The task: find the share of F replaced by H that gives NaF (rock salt) a Young's modulus of 63 GPa, within 2 GPa. We use PBEsol in VASP. The available runs use 0, 25, 50, 75 and 100 %, and nothing lies in between.

The first run, at 100 %, gives 48 GPa.
The search starts at the end of the available range, but the value there is too low. As a result, every remaining candidate lies on one side, and 75 % comes next. It yields 54 GPa.
The direction is right, the step too small. At 50 %, further along, we obtain 62 GPa.
This lies within the tolerance, so the search stops after three runs.

The table below lists every run described above, in the order in which we make them.

| share replaced (%) | Young's modulus (GPa) |
|---|---|
| 100 | 48 |
| 75 | 54 |
| 50 | 62 |